The search covers 11 crystals of space group P6/mmm. Goal: a density of 16.450 g/cm³, within 0.200 g/cm³. Each candidate is run separately with PBE in VASP.

Each candidate comes with a known mean atomic mass, as follows:

```
candidate  mean atomic mass (u)
SrAgI3                    115.2
CuO2                       31.8
In3Sb2As                  110.5
Hf2NbN2                    95.6
Bi2H3                      84.2
Ga2PdS3                    57.0
CoSbH4                     30.8
ZrTi2Si2                   48.6
RbV2                       62.5
LuNb2Br3                  100.1
W2Pb                      191.6
```

Among crystals of space group P6/mmm, those with a higher mean atomic mass mostly have a higher density, according to earlier results. The choice follows that. RbV2 comes first, with a density of 3.581 g/cm³. Too low. A crystal with a higher mean atomic mass comes next: W2Pb, at 191.6 u. It gives 16.371 g/cm³. With this result, the crystal sought is identified.